For Ba2TiTaO6 (P4/mmm), the question is what biaxial strain in the (001) plane gives a mean nearest-neighbour distance of 2.164 Å, within 0.001 Å. Runs at different settings were calculated in MACE 0.3.16 with MACE-MPA-0. No settings other than -2.25, -1.5, -0.75 and 0 % can be used in the calculations.

At 0 %, the first calculation gives 2.186 Å. At this stage the value is too high. Since stretching a crystal usually moves its atoms apart, the search moved to -0.75 %, and the calculation there gave 2.179 Å. A straight line through the last two runs reaches the target at about -2.36 %. The nearest setting available is -2.25 %, which gives 2.164 Å. With this value inside the tolerance, the search is finished.